**Identifying crystals that contain indium with a target mean nearest-neighbour distance**

Which of 9 crystals that contain indium has a mean nearest-neighbour distance of 2.711 Å, within 0.020 Å? To answer this, the mean nearest-neighbour distance is calculated candidate by candidate at the PET-OMat-S level using UPET. For each candidate, the mean atomic mass is available in advance and is shown below.

\begin{tabular}{lrr}
\hline
candidate & structure & mean atomic mass (u) \\
\hline
ScNbInC & P-6m2 & 66.17 \\
In4Sb3P & Amm2 & 106.94 \\
Al4In2BiAs4P & P3m1 & 73.10 \\
In4AsN3 & Pmm2 & 72.03 \\
In2S3 & I4\_1md & 65.16 \\
In5As2P3 & Cm & 81.69 \\
Ga4In2As3N3 & P3m1 & 64.61 \\
In2WB2 & Imm2 & 87.02 \\
AlIn3Sb3As & Pm & 101.46 \\
\hline
\end{tabular}

Among crystals that contain indium, previous calculations show that a higher mean atomic mass generally accompanies a larger mean nearest-neighbour distance. The selection is informed by this correlation.

The initial calculation, for In2S3, returns a mean nearest-neighbour distance of 2.457 Å.

The result is below the target, so In2WB2, with a higher mean atomic mass of 87.02 u, is calculated next and gives 2.146 Å.

The result for In2WB2 moved away from the target, contrary to the rule of thumb, indicating that the mean atomic mass alone does not determine the outcome. The search therefore continues. Since the result lies below the target, the next candidate should have a higher mean atomic mass. The choice is In4Sb3P (106.94 u), giving 2.733 Å.

A linear estimate from the last two results suggests that the target corresponds to a mean atomic mass near 106.19 u. The nearest remaining candidate is AlIn3Sb3As, with 101.46 u, which yields 2.722 Å.

This crystal thus satisfies the target, and the search ends after four runs in total.